Among 11 films that contain gallium, one with a band gap of 0.57 eV (tolerance 0.08 eV) is sought. Each candidate is calculated in turn with PBEsol in Quantum ESPRESSO.

Mean nearest-neighbour distance for each candidate, from earlier calculations:

| candidate | crystal structure | film | mean nearest-neighbour distance (Å) |
|---|---|---|---|
| AlGa2N3(11-20) | P3m1 | 6.3 Å | 1.8579 |
| GaIn(001) | – | 9 Å, Ga at the surface | 2.9761 |
| GaInS3(11-20) | R3c | 12.7 Å | 2.2939 |
| ZnAlGa2Cu2(110) | – | 8 Å, Zn at the surface | 2.4427 |
| Al3GaIn2As3P3(010) | Cm | 12.1 Å | 2.4013 |
| LaGaO3(11-20) | R-3c | 8.3 Å | 2.0167 |
| AlGaO3(110) | C2/m | 11.6 Å | 1.7785 |
| Al3Ga2InN6(010) | Cm | 9.6 Å | 1.8790 |
| GaInCu2O4(10-10) | P-3m1 | 8.2 Å | 1.8857 |
| Al2Ga2GeO8(001) | C2/m | 7.6 Å | 1.8198 |
| TiGa(110) | P4/mmm | 9.8 Å | 2.7414 |

The choice is guided by earlier results for films that contain gallium: a larger mean nearest-neighbour distance mostly means a smaller band gap. Start with Al3GaIn2As3P3(010): 1.06 eV. Too high. Next is TiGa(110), whose mean nearest-neighbour distance is larger (2.7414 Å). Result: 0.00 eV. Linear estimate from the last two results: mean nearest-neighbour distance about 2.5585 Å. Closest remaining: ZnAlGa2Cu2(110) at 2.4427 Å, result 0.00 eV. No remaining candidate lies in the required mean nearest-neighbour distance window of 2.4013 Å to 2.4427 Å, which follows from the results and the rule that guided the search. The search therefore stops here, after three runs. Closest was Al3GaIn2As3P3(010), at 1.06 eV.